Objective: a uniaxial stress of 5.859 GPa ± 0.600 GPa for WSi2 (P6_222), reached by adjusting the strain along [1-100] under uniaxial stress. Method: PBEsol, run in GPAW. Calculations are restricted to the settings -1.6, -0.8, +0.8 and +1.6 %.

Starting at +0.8 %, the result is 3.063 GPa.

The result so far is too low, and more stretching needs more tensile stress. On that basis the search continues with +1.6 %, which returns 5.868 GPa.

That meets the target of 5.859 GPa within the set tolerance, so no further runs are needed.

Exactly 5.859 GPa would correspond to about +1.597 %, by interpolation between runs.